### Finding a crystal with a target minimum direct gap among films that contain antimony

Using VASP at the PBEsol level, I search 12 films that contain antimony for a minimum direct gap of 1.44 eV, with a tolerance of 0.05 eV, calculating one candidate at a time.

Earlier calculations give the mean nearest-neighbour distance for each candidate, as summarised below.

| candidate | crystal structure | film | mean nearest-neighbour distance (Å) |
|---|---|---|---|
| Ga2InSb3(100) | Imm2 | 8.8 Å | 2.672 |
| AlGa2SbP2(11-20) | P3m1 | 4.0 Å | 2.347 |
| AlInSbAs(11-20) | R3m | 3.9 Å | 2.527 |
| Li3Sb(110) | Fm-3m | 9.2 Å | 2.702 |
| K3Sb(0001) | P6_3/mmc | 21.4 Å | 3.517 |
| Al4Ga2Bi3Sb3(11-20) | – | 9 Å, Bi at the surface | 2.670 |
| GaIn2Sb3(11-20) | P3m1 | 9.0 Å | 2.729 |
| VSbO4(100) | I-4m2 | 3.9 Å | 1.804 |
| Na3Sb(0001) | P6_3/mmc | 18.9 Å | 3.095 |
| GaAlSb2(010) | Pmc2_1 | 22.5 Å | 2.644 |
| NaSbO2(001) | C2/c | 10.9 Å | 2.065 |
| In5SbAs3P(11-20) | R3m | 8.7 Å | 2.615 |

In earlier results for films that contain antimony, candidates with a larger mean nearest-neighbour distance mostly showed a smaller minimum direct gap. I choose the next candidate accordingly.

I start with Ga2InSb3(100), whose minimum direct gap comes out as 0.67 eV.

With the result below the target, I move to AlGa2SbP2(11-20), whose mean nearest-neighbour distance of 2.347 Å is smaller. The calculation gives 1.69 eV.

Following a straight line through the last two results, the target should lie near a mean nearest-neighbour distance of 2.427 Å. The closest remaining candidate, AlInSbAs(11-20) at 2.527 Å, gives 1.16 eV.

I conclude the search after three runs without finding the wanted crystal. The search rule, together with the computed values, places the required mean nearest-neighbour distance between 2.347 Å and 2.527 Å, and none of the candidates not yet tried lies there. Of all results, the value for AlGa2SbP2(11-20), 1.69 eV, came closest.